We calculate the formation energy of 10 crystals that contain rhenium one by one with rev-vdW-DF2 in VASP until one lands within 0.020 eV/atom of -0.349 eV/atom. The table below lists the volume per atom of each candidate from earlier calculations.

<table>
<tr><th>candidate</th><th>volume per atom (Å³)</th></tr>
<tr><td>NbReSe2S2 (P3m1)</td><td>19.729</td></tr>
<tr><td>NbReS4 (P-6m2)</td><td>18.360</td></tr>
<tr><td>NbReTe4 (P3m1)</td><td>25.945</td></tr>
<tr><td>TiReTe2S2 (P3m1)</td><td>22.035</td></tr>
<tr><td>ReWMo2Te8 (Pmm2)</td><td>25.365</td></tr>
<tr><td>NbReTe2S2 (P-6m2)</td><td>21.996</td></tr>
<tr><td>ReMoTe2S2 (P-6m2)</td><td>21.609</td></tr>
<tr><td>ReMoSe3S (P3m1)</td><td>19.373</td></tr>
<tr><td>TiReMo2Se8 (P-6m2)</td><td>20.777</td></tr>
<tr><td>PtReTe4 (P2/m)</td><td>25.494</td></tr>
</table>

Earlier results show a trend within crystals that contain rhenium. A larger volume per atom mostly comes with a higher formation energy, which points to the next candidate.

The search begins with NbReS4. Its formation energy comes out at -0.829 eV/atom.

Too low. The next choice is NbReTe2S2, with a larger volume per atom of 21.996 Å³, and it returns -0.340 eV/atom.

That result matches the target within the tolerance, and this crystal is the one the search looks for.